This section looks for a crystal among 10 crystals that contain oxygen whose volume per atom is 13.37 Å³, within 0.20 Å³. Candidates are calculated one after another with optB88-vdW in SIESTA. Already available for all candidates is the mean atomic mass, given in this table.

| candidate | structure | mean atomic mass (u) |
|---|---|---|
| ZnGe2SnO5 | P3m1 | 45 |
| Mg2TiO4 | spinel | 23 |
| TiPbCO | P3m1 | 71 |
| LaAlO3 | R-3c | 43 |
| PbSeO3 | P2_1/m | 67 |
| TaSbO5 | I4mm | 55 |
| Ca3Ti2SnO9 | P4/mmm | 32 |
| Cu3AgO2 | R-3m | 55 |
| LaYO3 | C2/m | 55 |
| ReTcO6 | P4/mmm | 47 |

For crystals that contain oxygen, earlier results suggest that the volume per atom is mostly larger where the mean atomic mass is higher. Candidates are chosen with this in mind.

1. First in line is PbSeO3, with a volume per atom of 16.53 Å³.
2. The result exceeds the target. Moving to a lower mean atomic mass, the next candidate is ReTcO6 (47 u), which gives 13.46 Å³.

The search ends here, since this crystal meets the target of 13.37 Å³.